The question is which thickness of a film with (11-20) faces brings the surface energy of BN (wurtzite) to 2.307 J/m² within 0.010 J/m². I calculate this with PET-OMat-S in UPET. I could only run the calculations at 3.8, 6.4, 8.9 and 11.5 Å.

The first run, at 8.9 Å, gives 2.270 J/m².

The value is too low. With only one run the direction is unknown, so I try 3.8 Å next, which gives 2.522 J/m².

I next take 6.4 Å, between 3.8 Å and 8.9 Å, since the target lies between their results. This gives 2.302 J/m².

This falls within the tolerance, so I ended the search.